This search uses PBEsol in VASP 6.6.1 to find out at which strain along [100] under uniaxial stress the uniaxial stress of Al6Sb5As (Pm) comes to -2.3 GPa, within 0.2 GPa. The available settings are limited to -3, -1.5, +1.5 and +3 %.

The search opens with a run at -1.5 %. The result is -1.2 GPa.
So far the result is too high, and more stretching needs more tensile stress. That points to -3 %, and the run there gives -2.3 GPa.
That is within tolerance of the target, so the search stops here after two runs.